## Finding the strain along [010] under uniaxial stress at which Ti2GaSeS2 (C2) reaches a chosen density

Calculations with PET-OMAD-S in UPET 0.3.1 are used to find out which strain along [010] under uniaxial stress brings the density of Ti2GaSeS2 (C2) to 5.269 g/cm³, to within 0.005 g/cm³. No settings other than -1.2, 0, +1.2 and +2.4 % can be used in the calculations.

The value at +2.4 %, the first setting tried, is 5.239 g/cm³.

At this stage the value is too low. Since stretching a crystal usually lowers its density, the search moved to 0 %, and the calculation there gave 5.304 g/cm³.

Drawing a straight line through the last two results puts the target at about +1.3 %. The closest available setting is +1.2 %, and there the value is 5.270 g/cm³.

With this value inside the tolerance, the search is finished.

To make the steps easier to follow, every run described above is listed in the table below in the order it was made.

```
strain (%)  density (g/cm³)
2.4                   5.239
0                     5.304
1.2                   5.270
```